This search looks for the share of Y replaced by Lu that gives Y3AlN (Pm-3m) a refractive index at 589 nm of 3.48. The tolerance is 0.02. Each run uses r2SCAN in VASP. Only 0, 33.3, 66.7, 83.3 and 100 % can be used. Other settings are not available for runs.

The opening run uses 83.3 %. It yields 3.86. The value is above the target. One run does not show which way to go. So a second run is made at 33.3 %, giving 3.53. The value moved toward the target but stopped short. So the next run goes further, to 0 %. The result is 3.47. This is within the tolerance. The search ends. Between the runs, interpolation places exactly 3.48 at roughly 5.5 %.